The question here is which of 10 point defects in crystals that contain magnesium has a defect formation energy of 5.26 eV, within 0.20 eV, where the defect formation energy is calculated with PET-OMat-S+D3(BJ) in UPET 0.3.1 one candidate at a time. The table below collects the outward shift of the neighbours for every candidate, taken from earlier calculations.

| candidate | crystal structure | defect | mean outward shift of neighbours (Å) |
|---|---|---|---|
| Mg3ICl5 | P31m | Mg-on-Cl antisite (site 1 of 2), cell of 27 atoms | -0.44 |
| MgZnO2 | P3m1 | Zn vacancy, cell of 35 atoms | 0.18 |
| MgZn2O3 | P6_3mc | Zn vacancy (site 1 of 2), cell of 47 atoms | 0.19 |
| CaMg2I6 | – | Mg vacancy, sheet, cell of 26 atoms | -0.10 |
| MgZn3O4 | P-43m | Zn vacancy, cell of 31 atoms | 0.19 |
| MgCd4Te4S | Cm | Te vacancy (site 2 of 4), cell of 29 atoms | -0.32 |
| MgZn5S6 | Cm | S vacancy (site 1 of 6), cell of 35 atoms | -0.27 |
| Mg4ZrHfO8 | C2/m | Hf-on-Mg antisite (4-fold site), cell of 28 atoms | -0.06 |
| MgO | rock salt | Mg vacancy, cell of 53 atoms | 0.11 |
| Ca2Mg4Bi3As | P3m1 | Mg vacancy (site 1 of 4), cell of 29 atoms | -0.14 |

For point defects in crystals that contain magnesium, earlier results suggest that the outward shift of the neighbours and the defect formation energy mostly rise together, so those with a larger outward shift of the neighbours tend to have a higher defect formation energy. This guides the choice.

The first candidate is the S vacancy in MgZn5S6, and its defect formation energy comes out as 3.94 eV. Below target. The next choice is the Mg vacancy in Ca2Mg4Bi3As, with a larger outward shift of the neighbours of -0.14 Å. Its result is 1.69 eV. The value for the Mg vacancy in Ca2Mg4Bi3As moved against the expected direction, so the outward shift of the neighbours is not all that counts here. We proceed with the remaining candidates. Because the result is too low, we choose the Zn vacancy in MgZn2O3 next, whose outward shift of the neighbours of 0.19 Å is larger. Its value is 5.40 eV. That matches the target of 5.26 eV closely enough, and this crystal is the one the search was after.